Among 10 films that contain tin, we seek one whose band gap equals 3.150 eV within 0.060 eV, evaluating the candidates one after another with LDA in VASP.

Values of the mean nearest-neighbour distance from earlier calculations are available for all candidates and appear in the table that follows.

| candidate | crystal structure | film | mean nearest-neighbour distance (Å) |
|---|---|---|---|
| MgSn(100) | Pmmn | 7.1 Å | 2.82 |
| SnO2(100) | I4_1/amd | 6.0 Å | 2.00 |
| Sr2TiSnO6(100) | I4/m | 5.5 Å | 1.99 |
| Sc2Ni2Sn(100) | P4/mbm | 3.5 Å | 2.44 |
| Ag2PdSn(100) | Pmmn | 9.2 Å | 2.74 |
| ZrHfNi2Sn2(11-20) | R3m | 4.2 Å | 2.44 |
| MgSnO3(11-20) | R-3 | 10.5 Å | 2.00 |
| BeSnAs2(11-20) | R3m | 7.9 Å | 2.31 |
| CoNiSiSn(110) | P4mm | 4.5 Å | 2.32 |
| SiGeSnN4(010) | P2_1/m | 6.2 Å | 1.75 |

Since earlier results for films that contain tin show a larger mean nearest-neighbour distance mostly accompanying a smaller band gap, the search among them relied on this tendency.

1. For the first candidate, ZrHfNi2Sn2(11-20), the calculation gives 0.285 eV.
2. The result is below the target, so Sr2TiSnO6(100), with a smaller mean nearest-neighbour distance of 1.99 Å, is calculated next and gives 3.125 eV.

This crystal therefore meets the target of 3.150 eV, which completes the search after two runs.